Screening films that contain silicon for a target electron affinity

I ask which of 10 films that contain silicon has an electron affinity of 2.29 eV, within 0.10 eV, and calculate the electron affinity for one candidate at a time with PBEsol+D3(BJ) in GPAW 26.7.0. The structures used here had been relaxed beforehand with PBEsol, not with the method of the calculations themselves. The following table collects the band gaps of the candidates, taken from earlier calculations.

| candidate | crystal structure | film | band gap (eV) |
|---|---|---|---|
| SiC(10-10) | P6_3mc | 10.7 Å, H-capped | 2.5 |
| ZnSiN2(11-20) | P3m1 | 9.1 Å | 1.1 |
| SiGeO4(100) | C2/m | 13.1 Å | 0.2 |
| Si3N4(0001) | P6_3/m | 5.8 Å | 2.3 |
| SnSiO4(100) | P-42_1m | 8.9 Å | 2.0 |
| Si2GeC(010) | Cm | 6.8 Å | 0.3 |
| SiO2(010) | Cc | 4.4 Å | 5.9 |
| ZnSiO3(100) | C2/m | 17.6 Å | 1.5 |
| MgSiAs2(110) | I-42d | 8.4 Å | 0.9 |
| Si3SnC4(11-20) | P3m1 | 8.0 Å | 0.3 |

Earlier results for films that contain silicon show that those with a larger band gap mostly have a smaller electron affinity, and I use this to guide the choice. For Si2GeC(010), the first candidate, the result is 4.69 eV. The value exceeds the target. Next comes SiC(10-10), with a larger band gap of 2.5 eV, and it gives 2.35 eV. This crystal fits 2.29 eV, and it ends the search after two runs.